## Identification of a crystal with a prescribed volume per atom among crystals that contain tin

Which of 13 crystals that contain tin has a volume per atom of 13.8 Å³, within 0.8 Å³, is examined here with PBEsol+D3(BJ) in GPAW, the volume per atom being calculated for one candidate at a time. The mean atomic mass is already known for each candidate and is listed in the following table.

| candidate | mean atomic mass (u) |
|---|---|
| ZnSnN2 (P-6m2) | 53 |
| Si3SnC2 (P321) | 38 |
| CsSnAs (P6_3mc) | 109 |
| SnSb (rock salt) | 120 |
| ZnSnO2 (I4mm) | 54 |
| CdSnTe2 (P4/mmm) | 122 |
| SnO2 (Fd-3m) | 50 |
| ZnSnAs2 (R3m) | 83 |
| In2CdSnAs2P2 (Fmm2) | 84 |
| Sn2SbI (P3m1) | 122 |
| Cu2ZnSnSe4 (I-4) | 78 |
| Ag2AuSn (P-3m1) | 133 |
| SnGeSiC (Pmn2_1) | 58 |

The choice of candidates was guided by earlier results for crystals that contain tin, according to which those with a higher mean atomic mass mostly show a larger volume per atom. For CsSnAs, the first crystal calculated, the volume per atom comes out as 33.1 Å³. The value is too high, and Si3SnC2, having a lower mean atomic mass of 38 u, is therefore examined. It gives 14.2 Å³. This crystal meets the target within the tolerance and is thus the one being looked for.